Films with (111) faces screened for a given surface energy

It is to be determined which of 12 films with (111) faces reaches a surface energy of 1.30 J/m², with a tolerance of 0.06 J/m². The calculations are run one candidate at a time in SevenNet 0.13.0, with SevenNet-0.

For reference, mean nearest-neighbour distance is listed below for all candidates, taken from calculations made earlier.

| candidate | crystal structure | film | mean nearest-neighbour distance (Å) |
|---|---|---|---|
| FeNi3(111) | Cu3Au type | 4.0 Å | 2.4106 |
| LaIn3(111) | Cu3Au type | 5.5 Å | 3.2289 |
| CeO2(111) | fluorite | 6.3 Å | 2.3135 |
| SrBi3(111) | Cu3Au type | 8.6 Å | 3.4141 |
| NiSi2(111) | fluorite | 15.7 Å | 2.3325 |
| CeB6(111) | Pm-3m | 11.9 Å | 1.7947 |
| AlPt3(111) | Cu3Au type | 4.5 Å | 2.5983 |
| Mg3Pd(111) | Cu3Au type | 7.2 Å | 2.8645 |
| Fe3Pt(111) | Cu3Au type | 8.6 Å | 2.5148 |
| Co3W(111) | Cu3Au type | 6.2 Å | 2.4875 |
| Pt3O4(111) | Pm-3n | 4.8 Å | 1.9360 |
| BaF2(111) | fluorite | 7.2 Å | 2.6632 |

Previous calculations on films with (111) faces mostly show a lower surface energy for those with a larger mean nearest-neighbour distance. The search was guided accordingly.

For NiSi2(111), the first candidate, a surface energy of 0.77 J/m² is calculated. The value lies below the target, and a candidate with a smaller mean nearest-neighbour distance is taken: Pt3O4(111) (1.9360 Å), which gives 1.03 J/m². With the result below the target, CeB6(111) is calculated next, as its mean nearest-neighbour distance of 1.7947 Å is smaller. This yields 1.46 J/m². Search outcome: no match. According to the guiding rule and the values computed so far, the wanted crystal should have a mean nearest-neighbour distance in the range 1.7947 Å to 1.9360 Å. No candidate left untested falls within this range. The closest value, 1.46 J/m², was given by CeB6(111).